# The pressure that gives Ni3Pd (Fm-3m) a chosen lattice parameter a

For Ni3Pd (Fm-3m), the lattice parameter a depends on pressure. The aim is a value of 5.749 Å, within 0.004 Å. The calculations are done with PBE in VASP 6.6.1. The settings at which a calculation may be performed are restricted to 0, 2.5, 5 and 7.5 GPa.

The search begins at 0 GPa. There the value is 5.803 Å. So far the result was too high. It is known that pressure usually shortens the lattice parameters. That pointed to 2.5 GPa as the next setting. The run gave 5.777 Å. A linear estimate puts the target near 5.2 GPa. The nearest setting available is 5 GPa. There the result is 5.752 Å. The value is close enough to the target. No further runs are needed.

The next table gathers the runs. Each row is one run, in the order it was made.

| pressure (GPa) | a (Å) |
|---|---|
| 0 | 5.803 |
| 2.5 | 5.777 |
| 5 | 5.752 |